Calculations with r2SCAN in VASP are used to determine the biaxial strain in its plane at which HfSeO (single layer) reaches a mean nearest-neighbour distance of 2.3214 Å, allowing a deviation of 0.0020 Å. Calculations are available only at 0, +0.5, +1 and +2 %, so the answer can be given only in terms of these settings.

The search begins at 0 %, where the calculation yields 2.3035 Å.

The present value is too low. Given that stretching a crystal usually moves its atoms apart, the appropriate step is towards +1 %, and the run at that setting returned 2.3147 Å.

Drawing a straight line through the two most recent runs places the target at roughly +1.60 %, so the next run is made at the nearest available setting, +2 %, and gives 2.3261 Å.

At this point the search stops without success. The results for +1 % and +2 % enclose the target of 2.3214 Å, yet these neighbouring settings both miss the tolerance. Of the two, +2 % comes closest with 2.3261 Å, and a linear estimate between them puts the target at approximately +1.59 %.

The runs described above are collected in the table below, in the order in which they were carried out.

| strain (%) | mean nearest-neighbour distance (Å) |
|---|---|
| 0 | 2.3035 |
| 1 | 2.3147 |
| 2 | 2.3261 |